This memo sets out a search among 11 chromium vacancies in crystals that contain oxygen for a defect formation energy of 2.61 eV within 0.09 eV, calculating one candidate at a time with PBEsol in VASP 6.6.1. The outward shift of the neighbours of each candidate is known from earlier calculations and is listed below.

| candidate | crystal structure | defect | mean outward shift of neighbours (Å) |
|---|---|---|---|
| NaCrO2 | R-3m | Cr vacancy, cell of 27 atoms | 0.223 |
| Cr2CoO4 | spinel | Cr vacancy, cell of 27 atoms | 0.195 |
| Cr3WO8 | Cmmm | Cr vacancy (site 1 of 2), cell of 23 atoms | 0.165 |
| CrCuSO | Pm | Cr vacancy (6-fold site), cell of 31 atoms | 0.170 |
| CrHO2 | Cm | Cr vacancy, cell of 31 atoms | 0.157 |
| MgCr2O4 | I4_1/amd | Cr vacancy, cell of 27 atoms | 0.180 |
| CrGaO3 | R3c | Cr vacancy, cell of 39 atoms | 0.135 |
| ZnCr2O4 | spinel | Cr vacancy, cell of 27 atoms | 0.200 |
| MnCr2O4 | I4_1md | Cr vacancy, cell of 27 atoms | 0.197 |
| MnCrO4 | Cmmm | Cr vacancy, cell of 23 atoms | 0.123 |
| CrFeO3 | R32 | Cr vacancy, cell of 39 atoms | 0.165 |

Earlier results for chromium vacancies in crystals that contain oxygen show that those with a larger outward shift of the neighbours mostly have a lower defect formation energy. This guides the choice of candidates.

Starting with the Cr vacancy in MnCr2O4, the defect formation energy comes out at 3.15 eV.

Since the value is too high, the search moves to a larger outward shift of the neighbours and takes the Cr vacancy in ZnCr2O4 (0.200 Å), which yields 3.16 eV.

The Cr vacancy in ZnCr2O4 went the wrong way, against the expected trend. Evidently the outward shift of the neighbours does not decide the matter alone. Since the value is too high, the search moves to a larger outward shift of the neighbours and takes the Cr vacancy in NaCrO2 (0.223 Å), which yields 2.62 eV.

That identifies the crystal sought. The search is complete after three runs.